**Sr2MnGeO6 (P-3m1): setting the density by pressure**

The question is which pressure brings the density of Sr2MnGeO6 (P-3m1) to 5.606 g/cm³, within 0.020 g/cm³. Calculations with PBEsol in the unnamed code answer it. The available settings are 0, 1.5, 3, 4.5 and 6 GPa. No others can be run.

The search starts at 0 GPa. The result is 5.357 g/cm³.

The value so far is too low. It is known that pressure raises the density. This points to 3 GPa. The run there gave 5.521 g/cm³.

Fitting a straight line to the last two points puts the target at about 4.6 GPa. The run at 4.5 GPa, the nearest option, gives 5.597 g/cm³.

This meets the target of 5.606 g/cm³ within the tolerance. The search stops after three runs.